Dependence of the strain normal to the plane of WMo (Cmmm) on biaxial strain in the (001) plane

The biaxial strain in the (001) plane at which the strain normal to the plane of WMo (Cmmm) reaches 1.38 %, within 0.20 %, is sought by calculations with PBE in VASP. The available settings are limited to -2, -1, +1 and +2 %.

The first run, at -2 %, gives 1.86 %. Because a crystal that is stretched in a plane usually gets thinner across it, and the value so far is too high, the search was moved to +1 %. A value of -0.90 % was found.

The results at -2 % and +1 % bracket the target. A run at -1 % is therefore made and yields 0.92 %. 1.38 % is bracketed by the results for -2 % and -1 %, two neighbouring settings, but neither result is within the tolerance, so no setting is found. The nearest result, 0.92 %, was obtained for -1 %. Interpolation along a straight line between the two gives about -1.5 %.